### Adjusting strain along [0001] under uniaxial stress to reach a chosen product of resistivity and mean free path in MoP (WC type)

The question is at which strain along [0001] under uniaxial stress the product of resistivity and mean free path of MoP (WC type) comes to 10.901 ×10⁻¹⁶ Ω m², within 0.001 ×10⁻¹⁶ Ω m². The runs use PBEsol in the unnamed code. Runs are possible only at -0.8, 0, +0.8 and +1.6 %.

The search starts at −0.8 %. The result is 10.899 ×10⁻¹⁶ Ω m². Run 1 was at an end of the available range. The value was too low. The search continues on the one remaining side. Setting +0.8 % gives 11.006 ×10⁻¹⁶ Ω m².

Between −0.8 % and +0.8 % the value crosses the target. A run at 0 % follows and gives 10.901 ×10⁻¹⁶ Ω m². This is within the tolerance. The search ends.